# Search over share of S replaced by Te for a chosen maximum gap near the Fermi level of AlAgS2 (P3m1)

This section looks for the share of S replaced by Te that gives AlAgS2 (P3m1) a maximum gap near the Fermi level of 2.80 eV, within 0.04 eV. All runs use HSE12 in VASP 6.6.1. Before these calculations, all structures were relaxed with HSE06. Calculations are available only at 0, 2.78, 5.56 and 12.5 %.

Run 1 is at 12.5 % and gives 2.31 eV. A value that is too low came from the first run. That run used a setting at the end of the range. The remaining candidates all lie on one side. 2.78 % comes next. The result is 2.81 eV. This is within the tolerance. The search ends here.